## ZnTe (zinc blende): adjusting the share of Zn replaced by Mg to set the lattice parameter a

Runs with PBEsol in VASP 6.6.1 were used to locate the share of Zn replaced by Mg at which the lattice parameter a of ZnTe (zinc blende) equals 6.162 Å to within 0.020 Å. Only 0, 25, 50, 75 and 100 % are available as settings for the runs.

The first run, at 50 %, gives 6.257 Å. The value is above the target. With a single point the direction is unknown, so I tried 75 % next, which gives 6.350 Å.

A linear estimate from the last two points puts the target near 24 %. The closest setting that can be run is 25 %, and it gives 6.163 Å. The value is acceptably close to 6.162 Å, so no further runs are needed.

Here are all the runs described above, in the order they were made:

| share replaced (%) | a (Å) |
|---|---|
| 50 | 6.257 |
| 75 | 6.350 |
| 25 | 6.163 |